Which of the 9 crystals of space group C2/m has a net spin moment per atom of 0.28 μB, within 0.06 μB? We calculate the net spin moment per atom of one candidate after another with optB86b-vdW in VASP 6.6.1. The calculations use crystal structures that had already been relaxed with another method, PBEsol. For reference, the table lists the density of states near the Fermi level of each candidate, taken from earlier calculations.

```
candidate	DOS within 0.2 eV of the Fermi level (states/eV per atom)
Nb3CrN4	0.513
Ti3CrN4	0.361
ZrVCo4Si4	0.588
FePd	0.670
Mn2Fe2Co	1.423
Hf3CrN4	0.246
Mn3Ga2Fe3	0.930
Co4Pd3	0.952
FeNi	0.940
```

Since earlier results for crystals of space group C2/m show that a higher density of states near the Fermi level mostly comes with a larger net spin moment per atom, we choose the next candidate with this in mind.

Beginning with Mn3Ga2Fe3, we find a net spin moment per atom of 1.24 μB. The value is too high. A lower density of states near the Fermi level should help, so we take Ti3CrN4, whose density of states near the Fermi level is 0.361 states/eV per atom, and obtain 0.13 μB. The linear estimate from the last two results is a density of states near the Fermi level of roughly 0.438 states/eV per atom. Among those left, Nb3CrN4, at 0.513 states/eV per atom, is nearest, and its calculation gives 0.30 μB. That is the answer: Nb3CrN4, with a value of 0.30 μB, meets the target of 0.28 μB, found after three runs.